Crystals of space group R-3m screened for a target volume per atom

Which of 15 crystals of space group R-3m has a volume per atom of 34.499 Å³, to within 0.800 Å³? Candidates are calculated one after another with r2SCAN in VASP 6.6.1.

For all candidates, the mean atomic mass is available in advance, as shown below.

```
candidate    mean atomic mass (u)
NaInSe2                      73.9
Nb2SiC                       56.5
Cd6Sb3As                    111.5
Zr2AlRh4Pb                  103.5
Cd5Te2Se3                   105.4
NiIrSi4                      60.5
Hf2Nb3C5                     69.6
SnPb4Te5                    158.6
InAuS2                       94.0
La4HfTi3O14                  50.1
TlBiS2                      119.4
Nb3W                        115.6
LiMoN2                       32.7
NaFeO2                       27.7
K2CaC2O6                     21.7
```

Previous results for crystals of space group R-3m suggest that the volume per atom is mostly larger when the mean atomic mass is higher, and the candidates are chosen accordingly.

Calculated first, Hf2Nb3C5 gives a volume per atom of 11.681 Å³. This lies below the target. With its higher mean atomic mass of 158.6 u, SnPb4Te5 is calculated next and gives 34.390 Å³. With this result inside the tolerance, the crystal sought has been found after two runs.